# Matching a target lattice parameter a among crystals of space group Pmm2 that contain bismuth

We search 12 crystals of space group Pmm2 that contain bismuth for one with a lattice parameter a of 4.95 Å within 0.04 Å, calculating the lattice parameter a with PBEsol in GPAW for one candidate at a time. For every candidate, the mean atomic mass is already known and appears in the following table.

```
candidate   mean atomic mass (u)
CaMn2CdBi4                 137.3
Ga4BiAs3                    89.1
Ni6Sn2BiSb                  92.0
Nb2AgBiO6                   59.9
Nb2AuBiO6                   68.8
Zn3Pt3Bi2                  149.9
Nb2CuBiO6                   55.4
In4BiSb3                   129.2
Al8BiAs7                    59.3
AlBiAsP                     85.5
SnPbBi2O6                   84.0
Cu3BiP                      86.1
```

Among crystals of space group Pmm2 that contain bismuth, a higher mean atomic mass mostly goes with a larger lattice parameter a in earlier results. We use this trend to choose the next candidate.

1. For SnPbBi2O6, the first candidate, we obtain a lattice parameter a of 3.75 Å.
2. Since the result is too low, the next candidate has a higher mean atomic mass. For CaMn2CdBi4 (137.3 u), we obtain 4.36 Å.
3. Being below the target, this points to a crystal with a higher mean atomic mass, and Zn3Pt3Bi2, at 149.9 u, yields 4.95 Å.

With this result, the search finds the crystal that matches the target of 4.95 Å.